**A target density among crystals that contain nitrogen**

To find which of 16 crystals that contain nitrogen reaches a density of 5.84 g/cm³ within 0.30 g/cm³, the candidates are calculated one by one with BEEF-vdW in VASP. Already known for all candidates, the mean atomic mass is collected in the table below.

| candidate | structure | mean atomic mass (u) |
|---|---|---|
| GaN | zinc blende | 41.9 |
| TiN | rock salt | 30.9 |
| Mo3N | P6_322 | 75.5 |
| ZrWN2 | P-6 | 75.8 |
| BaZrN2 | R-3m | 64.1 |
| TiW2CN2 | Cm | 75.9 |
| TiTaVN3 | P-6 | 53.6 |
| HfNb3CN3 | Pm-3m | 63.9 |
| Ti2N | CdI2 type | 36.6 |
| MoN | P6_3mc | 55.0 |
| Zn3GaN4 | P-43m | 40.2 |
| Zr2N | CdI2 type | 65.5 |
| ZnCdC2N4 | P-3m1 | 32.2 |
| Hf3CdN4 | Pm-3m | 88.0 |
| YN | rock salt | 51.5 |
| ZnCN2 | R-3m | 26.4 |

Earlier results for crystals that contain nitrogen show that those with a higher mean atomic mass mostly have a higher density. This guides the choice among the candidates. First, ZnCN2 is calculated, giving a density of 3.91 g/cm³. With the value too low, GaN follows, having a higher mean atomic mass of 41.9 u. It gives 5.85 g/cm³. Here the tolerance is met, and this crystal is the one that was looked for.